Which of 13 films with (100) faces has a band gap of 1.662 eV within 0.100 eV? Candidates calculated in turn with PBE using VASP. From earlier calculations, mean nearest-neighbour distance is already available for each candidate:

| candidate | crystal structure | film | mean nearest-neighbour distance (Å) |
|---|---|---|---|
| BaSrZrHfO6(100) | I-4 | 5.9 Å | 2.1119 |
| Al2BN3(100) | Cmc2_1 | 4.5 Å | 1.6896 |
| Al2GaAs2P(100) | I-4m2 | 8.0 Å | 2.4114 |
| LaCu2Sn2(100) | P4/nmm | 6.8 Å | 2.7620 |
| Ga2AsP(100) | – | 8 Å, As at the surface | 2.3762 |
| PtIrO4(100) | P-42_1m | 4.6 Å | 1.9535 |
| Cs2PdI2F4(100) | C2/m | 17.7 Å | 2.3884 |
| KLaTi2O6(100) | I-42m | 11.1 Å | 2.0065 |
| Cu2Pt(100) | C2/m | 15.8 Å | 2.5813 |
| NbAlO4(100) | C2/m | 5.8 Å | 1.8534 |
| GaAu(100) | Pnma | 6.2 Å | 2.6437 |
| ZnHg4Te5(100) | I-4m2 | 7.0 Å | 2.7776 |
| Zn3SO2(100) | Imm2 | 7.0 Å | 1.9931 |

Among films with (100) faces, those with a larger mean nearest-neighbour distance have mostly had a smaller band gap in earlier results, so the search uses mean nearest-neighbour distance as a guide. BaSrZrHfO6(100) first. Result 3.505 eV. Above target, so larger mean nearest-neighbour distance next: GaAu(100), mean nearest-neighbour distance 2.6437 Å, gives 0.000 eV. Linear estimate: mean nearest-neighbour distance about 2.3915 Å. Closest remaining candidate Cs2PdI2F4(100) (2.3884 Å): 1.097 eV. From the last two results, linearly, target at mean nearest-neighbour distance ≈ 2.2569 Å. Ga2AsP(100) comes closest with 2.3762 Å and gives 1.569 eV. This is the crystal sought. Search closed.